Which of 9 crystals that contain lead has a band gap of 0.610 eV, to within 0.100 eV? We calculate the band gap with r2SCAN in VASP 6.6.1, one candidate at a time. The crystal structures used here had been relaxed beforehand with PBEsol. The table below lists the mean atomic mass of each candidate, which is already known.

```
candidate          structure  mean atomic mass (u)
SrZrTiPbO6             F-43m                 52.99
ZrSnPb2O6               I4/m                 72.03
CdPbTeSO6                 Pm                 57.53
TiTaPb2O6             P4/mmm                 73.92
SrInPb2O6              Fm-3m                 71.28
Pb2SeS                  R-3m                131.36
MgPbF4                P4/mmm                 51.25
Al2PbS4                 Cccm                 55.63
CdPbO3      cubic perovskite                 73.52
```

To choose the next candidate, we use a trend seen in earlier results for crystals that contain lead: where the mean atomic mass is higher, the band gap is mostly smaller.

The search opens with MgPbF4. Its band gap is 4.083 eV.

The value lies above the target. Moving to a higher mean atomic mass, we calculate Pb2SeS, whose mean atomic mass is 131.36 u, and get 0.542 eV.

This crystal meets the requirement, which completes the search.